Which of 12 crystals of three elements has a minimum direct gap of 1.9 eV, within 0.1 eV? The minimum direct gap is calculated with PBE in VASP 6.6.1, one candidate at a time. The volume per atom of each candidate is known from earlier calculations and is listed below.

| candidate | volume per atom (Å³) |
|---|---|
| HfSnO4 (P4/mmm) | 11.15 |
| Sn3Pb4Te7 (C2/m) | 34.35 |
| ZrCoAs (half-Heusler) | 16.59 |
| Ba3HfO5 (I4/mcm) | 19.38 |
| YAlSe3 (R3c) | 24.72 |
| Al4Sb3P (P-43m) | 27.61 |
| Zr3N2O3 (Cmcm) | 14.52 |
| BeHgS2 (R3m) | 20.08 |
| Cd2HgS3 (Imm2) | 26.40 |
| ZnSnP2 (P-4m2) | 23.21 |
| Ge2SiN4 (R3m) | 9.62 |
| Mn2SeS (R-3m) | 18.13 |

The choice is guided by earlier results for crystals of three elements. In these, a larger volume per atom mostly accompanies a smaller minimum direct gap.

Starting with HfSnO4, the result is 0.8 eV. A value below the target calls for a smaller volume per atom. The choice is Ge2SiN4, whose volume per atom is 9.62 Å³, and its result is 1.9 eV. This crystal fulfils the condition. The search ends after two runs.